The question was at which biaxial strain in the (0001) plane SrRu2O6 (P-31m) would have a volume per atom of 12.92 Å³, to within 0.01 Å³. Calculations with LDA in SIESTA 5.4.2 were used to answer it. For this question, the available settings were -4.5, -3, -1.5 and 0 %, and each run used one of these values.

The search began at -4.5 %, with a result of 12.83 Å³.

At this point the value was too low. From physics, stretching a crystal usually gives it more volume. Following this, -1.5 % was run next and gave 12.92 Å³. This was within the tolerance of the target, so the search ended.